Share of N replaced by C as a means of fixing the lattice parameter b of HfN (rock salt)

This experiment determines, with PBE in VASP, the share of N replaced by C at which HfN (rock salt) has a lattice parameter b within 0.004 Å of 3.205 Å. Only the settings 0, 33.3, 66.7 and 100 % are available for the calculations.

At 100 % the first result is 3.286 Å. The first run used an end setting of the range and its result was too high, so only settings on one side remain. The next is 66.7 %, which gives 3.263 Å.

The change was in the right sense but too small. A run further along, at 0 %, yields 3.207 Å. The result agrees with the target of 3.205 Å to within the tolerance, so the search is complete after three runs.

For reference, the complete set of runs is given below in the order of execution.

\begin{tabular}{lr}
\hline
share replaced (\%) & b (Å) \\
\hline
100 & 3.286 \\
66.7 & 3.263 \\
0 & 3.207 \\
\hline
\end{tabular}